This search targets a density of 1.870 g/cm³, within 0.090 g/cm³, among 11 crystals that contain sulfur. Each candidate is calculated separately with PBEsol in VASP 6.6.1. The following table gives the known mean atomic mass of every candidate.

```
candidate         mean atomic mass (u)
CsRbS3 (Cmc2_1)                   62.9
Ti2GaSeS2 (C2)                    51.4
CsTmS2 (R-3m)                     91.5
K2Hg3Si2S8 (C2)                   66.2
Sb4Se3SI4 (Pm)                   105.3
Ge2Sb2Te3S2 (Cm)                  92.9
K2Bi4S7 (C2/c)                    87.6
MnZnS2 (Cm)                       46.1
Zn3Te2S (Cmc2_1)                  80.6
Li3NbS4 (P-43m)                   30.2
SrAgSBr (P4/nmm)                  76.9
```

The choice of the next candidate follows a trend seen in earlier results for crystals that contain sulfur: a higher mean atomic mass mostly accompanies a higher density. We start with Sb4Se3SI4, which gives 5.291 g/cm³. Since the value lies above the target, we choose Li3NbS4, a crystal with a lower mean atomic mass (30.2 u). It returns 1.850 g/cm³. With the target of 1.870 g/cm³ met, this crystal is the one sought, found after two runs.